Screening of crystals that contain nickel for a prescribed Young's modulus

Sought is the crystal among 12 crystals that contain nickel with a Young's modulus of 241.03 GPa, within 8.00 GPa. The Young's modulus is calculated one candidate at a time with MACE-MPA-0 in MACE.

Earlier calculations give the following values of volume per atom for the candidates.

| candidate | volume per atom (Å³) |
|---|---|
| SrTaNiAs2 (I-4m2) | 21.3 |
| FeCoNiPd (Pmmm) | 12.5 |
| Nb3Ni8 (C2/m) | 12.8 |
| Ni5CuBi2 (Amm2) | 14.6 |
| CoNiSn4 (P4/mmm) | 20.2 |
| FeCoNi9Pt (P4mm) | 11.5 |
| CoNi5PdIrSi8 (Pm) | 12.7 |
| Ni2CuTeO6 (R3) | 10.8 |
| NbNiSi (half-Heusler) | 15.1 |
| NbNi3 (P6_3/mmc) | 12.4 |
| Al4Co3Ni4 (P3m1) | 12.1 |
| MnFeNi2PdPt3 (Amm2) | 13.9 |

Earlier results for crystals that contain nickel show that those with a larger volume per atom mostly have a lower Young's modulus. This is used to guide the choice of candidates.

For NbNi3, the first candidate, the Young's modulus comes out as 251.96 GPa.

This is too high, so a crystal with a larger volume per atom is taken next: Nb3Ni8, with 12.8 Å³. It gives 243.53 GPa.

The search among the crystals ends here, since this one fulfils the condition.